We want to find, among 11 films that contain silicon, a crystal whose ionisation energy is 5.0 eV, allowing 0.1 eV. The ionisation energy is calculated for one candidate after another with PBEsol in the unnamed code.

Earlier calculations give the band gap of each candidate, as listed below.

| candidate | crystal structure | film | band gap (eV) |
|---|---|---|---|
| Si5Ge3C2(010) | Cm | 3.5 Å | 0.590 |
| LaSi(010) | Pnma | 4.0 Å | 0.245 |
| Si2GeSn(11-20) | P3m1 | 4.0 Å, H-capped | 2.466 |
| Lu2Si2O7(110) | C2/m | 5.3 Å | 3.536 |
| HfSiC2(11-20) | R3m | 6.6 Å | 0.831 |
| Si3N4(0001) | P6_3/m | 7.3 Å | 1.931 |
| Si7S2O12(0001) | – | 13 Å, S at the surface | 2.933 |
| Cd2SiSnP4(100) | I-4 | 8.6 Å | 0.875 |
| ZnSiO3(11-20) | R-3 | 4.8 Å | 2.817 |
| Si2GeSnC2(100) | I-4m2 | 3.5 Å | 0.204 |
| Ag2HgSiTe4(100) | I-42m | 9.4 Å | 0.390 |

We are guided by earlier results for films that contain silicon, in which those with a larger band gap mostly show a higher ionisation energy.

1. The search begins with ZnSiO3(11-20), whose ionisation energy turns out to be 7.0 eV.
2. The result exceeds the target. Next comes Cd2SiSnP4(100), with a smaller band gap of 0.875 eV, and it gives 5.1 eV.

This crystal satisfies the requirement, and we can stop after two runs.